In this exercise I search 9 crystals with the rock-salt structure for a lattice parameter a of 4.05 Å, within 0.08 Å, calculating one candidate at a time with CHGNet 0.3.0 in the chgnet package.

Below is the mean atomic mass of all candidates, known before the search.

```
candidate	mean atomic mass (u)
FeN	35
PbSe	143
AgCl	72
SnTe	123
PbTe	167
GeTe	100
SnSe	99
LaAs	107
MoC	54
```

I choose the candidates using a trend from earlier results: among crystals with the rock-salt structure, the lattice parameter a is mostly larger where the mean atomic mass is higher.

Starting with PbSe, I find 6.22 Å.

The result is above the target. I therefore choose FeN, with a lower mean atomic mass of 35 u, and get 4.07 Å.

That fits 4.05 Å within the tolerance, and the search ends after two runs.